### Screening crystals that contain nitrogen for a target band gap

Which of 12 crystals that contain nitrogen has a band gap of 0.443 eV? A deviation of up to 0.070 eV is accepted. The band gap is computed with WC in FLEUR, for one crystal after another. Before these calculations, the structures had been relaxed with r2SCAN. Each candidate's mean atomic mass is available before the search starts. The values are as follows.

| candidate | structure | mean atomic mass (u) |
|---|---|---|
| Sc4InN5 | R-3m | 36 |
| Sc5AlN6 | R32 | 28 |
| NbPbNO2 | P4/mmm | 69 |
| Sc2Ga2InN5 | C2/m | 41 |
| HfNb2N3 | P-3m1 | 68 |
| Y2Sc3N5 | Immm | 38 |
| ScAlN2 | C2/m | 25 |
| ScInN2 | P4/mmm | 47 |
| Y2Al3N5 | Immm | 33 |
| GaInN2 | R3m | 53 |
| Zr2HfTiN2 | Pm | 73 |
| Al2GaInN4 | Pm | 37 |

For crystals that contain nitrogen, earlier results show a trend. Where the mean atomic mass is higher, the band gap is mostly smaller. The choice of candidates follows this trend.

1. GaInN2 is calculated first. It gives 0.155 eV.
2. The value is too low. ScInN2 is calculated next, because its mean atomic mass of 47 u is lower. The result is 0.447 eV.

The target of 0.443 eV is met by this crystal. The search stops after two runs.